# Crystals of space group I-4m2 and their effective electron masses: finding the one we needed

Among 9 crystals of space group I-4m2, we looked for a crystal whose effective electron mass came to 0.281 mₑ, to within 0.020 mₑ, running PBE in SIESTA for one candidate at a time.

Earlier calculations had already given us the band gap of all the candidates. They are listed here.

| candidate | band gap (eV) |
|---|---|
| AlIn2AsP2 | 0.81 |
| TaNbB2O8 | 2.78 |
| Hf2SiGeO8 | 4.38 |
| Si4SnC5 | 1.13 |
| CsGaF4 | 5.37 |
| ZrHf2SiO8 | 4.07 |
| ZrSi2SnO8 | 2.33 |
| ZrHfO4 | 3.95 |
| Lu2ScInN4 | 0.65 |

For crystals of space group I-4m2, earlier results suggested that when the band gap was larger, the effective electron mass was mostly larger too. That steered the choice. The search began with TaNbB2O8, at 4.149 mₑ. Since the result was above the target, we moved to a smaller band gap and took Lu2ScInN4 (0.65 eV), which gave 0.269 mₑ. That matched 0.281 mₑ, which made this the crystal we had been after.